Pressure as a control on the bulk modulus of GaSb (zinc blende)

The task is to find the pressure at which the bulk modulus of GaSb (zinc blende) reaches 62.4 GPa, within 1.0 GPa, using PET-OMAD-S calculations in UPET. The available settings were limited to 0, 1, 2, 3 and 4 GPa.

At 0 GPa, the first run yields 48.0 GPa.

With the first setting already at the limit of the range and its result too low, every remaining candidate lies on one side. Next in line is 1 GPa, with a result of 52.7 GPa.

According to a straight line through the two latest runs, the target should be met near 3.1 GPa. The nearest setting, 3 GPa, gives 62.4 GPa.

With this value inside the tolerance, the search stops after three runs.